SiO2 (P6_3/mmc): finding the strain along [1-100] under uniaxial stress that gives a chosen band gap

We seek the strain along [1-100] under uniaxial stress at which the band gap of SiO2 (P6_3/mmc) comes to 5.387 eV, within 0.004 eV. Each run is a calculation with PBEsol in VASP. Calculations can be run only at the settings -3, -2, -1 and 0 %.

The search starts at 0 %, where the value is 5.471 eV. With the first run at the edge of the range and its value too high, one side of the range is closed. The next run is at −2 %. Its value is 5.431 eV. The target is still ahead. The next setting, −3 %, gives 5.389 eV. The result falls within the tolerance around the target. The search is complete after three runs.